# Finding a wanted density among crystals that contain iridium

Among 12 crystals that contain iridium, one with a density of 8.2 g/cm³ is sought. The tolerance is 0.4 g/cm³. Candidates are calculated one after the other with PET-MAD-S 1.6 in UPET 0.3.1. The table below gives the known mean atomic mass of each candidate.

\begin{tabular}{lrr}
\hline
candidate & structure & mean atomic mass (u) \\
\hline
IrSbS & Pmn2\_1 & 115.3 \\
IrWO6 & P4/mmm & 59.0 \\
Al3Cu2Ir & Fmm2 & 66.7 \\
IrF3 & R-3c & 62.3 \\
MgZrInIr & F-43m & 105.6 \\
PtIrMo6 & P-4m2 & 120.4 \\
AgIr2W & P4/mmm & 169.0 \\
ZnIrRuSn & P4mm & 119.3 \\
Ir3Te5Se & Cm & 143.7 \\
PtIr3 & Imm2 & 192.9 \\
LaIrPb3 & I4mm & 190.5 \\
LaIr2Si2 & P4/nmm & 115.9 \\
\hline
\end{tabular}

Among crystals that contain iridium, a higher mean atomic mass mostly goes with a higher density. Earlier results show this. The choice of candidate follows from it.

Ir3Te5Se is calculated first. Its density is 10.1 g/cm³.

The result is above the target. So a crystal with a lower mean atomic mass comes next: PtIrMo6, at 120.4 u. It yields 13.0 g/cm³.

Against the rule of thumb, PtIrMo6 moved the value away from the target. The mean atomic mass does not settle everything. The search carries on. To lower the result, we choose a lower mean atomic mass. The candidate Al3Cu2Ir (66.7 u) gives 8.1 g/cm³.

The match is found. The search ends here, after three runs.